**Finding the share of Zn replaced by Mg at which Zn3CdSeS3 (R3m) reaches a given volume per atom**

At what share of Zn replaced by Mg does the volume per atom of Zn3CdSeS3 (R3m) reach 22.1 Å³, to within 0.1 Å³? We answer this with calculations using PET-OMAD-S in UPET. In this exercise the calculations can be carried out only at the settings 0, 33.3, 66.7 and 100 %, so the answer must be chosen from among these values.

We begin at 66.7 % and obtain 23.0 Å³.

That lies too high, but with only one result we cannot yet tell which way to move. A second run at 100 % gives 23.9 Å³.

The straight line through the two latest runs meets the target at about 33 %. Taking the nearest available setting, 33.3 %, we find 22.1 Å³.

This falls within the tolerance, and with it the search ends after three runs in all.